I searched 11 crystals that contain magnesium for a band gap of 2.030 eV, allowing 0.100 eV. The calculations were made with LDA in SIESTA 5.4.2, one candidate after another. The calculations used crystal structures that had previously been relaxed with PBE. The table below lists the mean atomic mass of each candidate, which was known beforehand:

| candidate | mean atomic mass (u) |
|---|---|
| Mg3Cd3Te5S (P31m) | 90.02 |
| MgScAg2 (Heusler) | 71.25 |
| MgSi2SnO7 (C2) | 28.29 |
| MgZn2Cd3O6 (P3m1) | 49.02 |
| MgTiO3 (R3c) | 24.03 |
| Mg2Zn2TeSe3 (P3m1) | 67.99 |
| MgCd2GeO4 (Amm2) | 48.22 |
| SrMg2Bi2 (P-3m1) | 110.84 |
| Mg4NbInO8 (I-4) | 30.92 |
| MgZn4CdO6 (Cm) | 41.19 |
| MgHgO2 (Amm2) | 64.22 |

Among crystals that contain magnesium, a higher mean atomic mass has mostly gone together with a smaller band gap in earlier results, and this guided the search.

I began with Mg2Zn2TeSe3, whose band gap came out as 0.601 eV. As the value was too low, I moved to MgZn4CdO6, whose mean atomic mass of 41.19 u is lower. It gave 0.806 eV. To bring the value up, the next crystal needed a lower mean atomic mass. I took MgTiO3, with 24.03 u, and the result was 3.355 eV. On a straight line through the two latest results, the target corresponds to a mean atomic mass of about 32.95 u. Among the remaining crystals, Mg4NbInO8 is closest at 30.92 u. It gave 2.523 eV. I regret that the search ended without finding a crystal that meets the requirement. By the rule that guided it and by the results obtained, the mean atomic mass of the wanted crystal should fall between 30.92 u and 41.19 u. No untried candidate lies in that interval. Of all the crystals computed, Mg4NbInO8 came closest, with 2.523 eV.